Calculations with PET-MAD-S 1.6, performed in UPET 0.3.1, are used to find the pressure at which AlGaBN3 (P3m1) has a change in volume per atom of −1.1 %, allowing a deviation of 0.1 %. Calculations are available only at the settings 2.5, 5, 7.5 and 10 GPa.

A first calculation at 10 GPa gives a value of −3.9 %. The result of the first run, made at an end of the range, is too low. Only settings on one side are left, and 5 GPa comes next, giving −2.1 %. The last two results, joined by a straight line, point to about 2.2 GPa. Since the nearest available setting is 2.5 GPa, the next run is made there. It gives −1.1 %. This meets the target of −1.1 % within the tolerance, and the search concludes after three runs.